Finding the pressure that gives ZrTiSi2 (Pmn2_1) a chosen volume per atom

The aim is to find the pressure at which ZrTiSi2 (Pmn2_1) has a volume per atom of 15.6 Å³, within 0.1 Å³. Method: PBE in VASP. The search is limited to 0, 2.5, 5 and 7.5 GPa, as runs at other settings are not possible.

The search starts at 0 GPa, with a result of 16.4 Å³. The value so far is too high. Since pressure lowers the volume per atom, the next setting is 2.5 GPa. It gives 16.1 Å³. The last two results, joined by a straight line, hit the target at about 6.7 GPa. A run at 7.5 GPa, the nearest setting, gives 15.6 Å³. This is within the tolerance of the target, so the search ends.

The table gives every run from this text in the order it was made.

<table>
<tr><th>pressure (GPa)</th><th>volume per atom (Å³)</th></tr>
<tr><td>0</td><td>16.4</td></tr>
<tr><td>2.5</td><td>16.1</td></tr>
<tr><td>7.5</td><td>15.6</td></tr>
</table>